To find the biaxial strain in the (001) plane at which the in-plane stress of SnF4 (I4/mmm) comes to 2.2 GPa (within 0.5 GPa), I ran rev-vdW-DF2 calculations in VASP. Keep in mind that calculations could only be done for -1.6, -0.8, +0.8 and +1.6 %.

First try: -1.6 %, which gives -5.0 GPa. Given that more stretching needs more tensile stress and that the result is too low, -0.8 % is next. That run returned -2.4 GPa. Linearly, the last two runs point to about +0.62 %. I used +0.8 %, the nearest setting, and got 2.1 GPa. That matches 2.2 GPa within tolerance, so the search is done.